Using LDA in CP2K 2026.2, we search for the share of Si replaced by Sn at which the transverse speed of sound of SiGe (zinc blende) lies within 0.07 km/s of 3.94 km/s. Only the settings 0, 25, 50, 75 and 100 % are open to calculation, so the search proceeds over this list alone.

The first run, at 50 %, gives 3.03 km/s. The value is below the target. Since one run alone does not show the direction, we try 25 % next and obtain 3.39 km/s. The last step went the right way but not far enough, so we continue further to 0 %. This gives 3.91 km/s. Since this is close enough to the target of 3.94 km/s, no further runs are needed.